Finding the strain along [0001] under uniaxial stress that gives Ti4TaC5 (R-3m) a target volume per atom

At which strain along [0001] under uniaxial stress does the volume per atom of Ti4TaC5 (R-3m) come to 10.301 Å³, within 0.010 Å³? Calculations with r2SCAN in VASP answer the question. For this question, the data set offers runs at -1.5, 0, +1.5 and +3 % and nowhere else.

The first run, at +3 %, gives 10.585 Å³. The value so far is too high. Since stretching a crystal usually gives it more volume, the search moves to 0 %, which gives 10.390 Å³.

From a linear estimate through the last two points, the target lies near -1.4 %. We take -1.5 %, the nearest setting, and get 10.297 Å³. With this result inside the tolerance, the search is complete.